# Which of the crystals that contain magnesium has the wanted band gap on the k-point mesh

We look for a band gap on the k-point mesh of 4.59 eV, within 0.20 eV, among 12 crystals that contain magnesium. Each candidate gets its own PBE+U calculation in VASP 6.6.1. A gap below 0.1 eV counts as zero. The table lists the formation energy of each candidate from earlier calculations.

```
candidate	structure	formation energy (eV/atom)
MgV4Co3O12	C2/m	-2.087
LiMgCrF6	P321	-3.369
MgCdFeF6	C2/c	-2.961
K2MgNiF6	P4/mmm	-3.122
MgCr2P4O14	P-1	-2.670
EuMgPb	Pnma	-0.460
MgFe4Ag3O8	C2/m	-1.327
MgCr8Co3O16	P-4m2	-2.259
MgV2O5	Cmcm	-2.643
MgFeMo2O8	C2/m	-2.212
Mg3MnCo3O8	R-3m	-2.136
Mg3NiSi2O8	Pmc2_1	-2.951
```

For crystals that contain magnesium, formation energy and band gap on the k-point mesh mostly move in opposite directions in earlier results. A higher formation energy thus points to a smaller band gap on the k-point mesh. This rule is limited to crystals that contain magnesium.

The search begins with K2MgNiF6. The result is 5.93 eV.

Above target. We move to a higher formation energy and calculate MgV2O5, at −2.643 eV/atom. This gives 2.45 eV.

By a linear estimate, the target corresponds to a formation energy of about −2.938 eV/atom. Among those left, Mg3NiSi2O8 (−2.951 eV/atom) is closest. The calculation gives 4.45 eV.

The result matches the target within the tolerance. The search ends with this crystal after three runs.